Matching a desired band gap within crystals that contain silicon

This study searches 16 crystals that contain silicon for a band gap of 1.4 eV within 0.2 eV. Each candidate is evaluated in turn with PBE+D3(BJ) as implemented in Quantum ESPRESSO. The crystal structures had previously been relaxed with PBEsol. The table below lists the previously known mean atomic mass of each candidate.

| candidate | mean atomic mass (u) |
|---|---|
| CdCuSi (Fmmm) | 68.0 |
| SiC (zinc blende) | 20.0 |
| SnSiO4 (P2_1) | 35.1 |
| Si6GeSnO16 (C2) | 25.7 |
| SiS2 (P3_221) | 30.7 |
| Si2GeSnO8 (P-4m2) | 31.3 |
| Si4Ge3C (Amm2) | 42.8 |
| SiSe2 (P3_221) | 62.0 |
| SiGeO4 (Cmmm) | 27.5 |
| Si3GeO8 (C2) | 23.7 |
| SiGeO4 (P-42_1m) | 27.5 |
| SnSiO4 (I4_1md) | 35.1 |
| Si2GeC (Pm) | 35.2 |
| Si3N4 (I-43d) | 20.0 |
| SiO2 (I4_1/amd) | 20.0 |
| Si3GeO8 (Pmmm) | 23.7 |

In the case of crystals that contain silicon, earlier work shows that a higher mean atomic mass is largely associated with a smaller band gap, and the search is steered accordingly.

The search starts with CdCuSi, yielding 0.0 eV. As this falls short of the target, a crystal with a lower mean atomic mass is chosen next: SiSe2, with 62.0 u, which gives 1.5 eV. Agreement with 1.4 eV is achieved within the tolerance, identifying this crystal as the one sought.